# Selecting from crystals of space group I-42d by band gap

The question is which of 10 crystals of space group I-42d reaches a band gap of 5.56 eV, within 0.10 eV. We answer it by calculating one candidate after the other with LDA in FLEUR MaX-R8.1. We did not relax the structures with the same method: that step had already been done with PBEsol.

Before any calculation, we already know the mean atomic mass of each candidate, as listed below.

| candidate | mean atomic mass (u) |
|---|---|
| GeS2 | 45.6 |
| ZnGeAs2 | 72.0 |
| SiO2 | 20.0 |
| Si2GeC | 35.2 |
| MgZnO2 | 30.4 |
| AgPN2 | 41.7 |
| GeSnSb2 | 108.7 |
| AlAgSe2 | 73.2 |
| SiS2 | 30.7 |
| LiInTe2 | 94.2 |

We let earlier results for crystals of space group I-42d guide the choice. In those, a higher mean atomic mass mostly came with a smaller band gap.

1. The search opens with GeS2. Its band gap is 2.22 eV.
2. This is too low, so we turn to a crystal with a lower mean atomic mass: SiO2, whose mean atomic mass is 20.0 u. It gives 5.59 eV.

This crystal meets the requirement, which completes the search.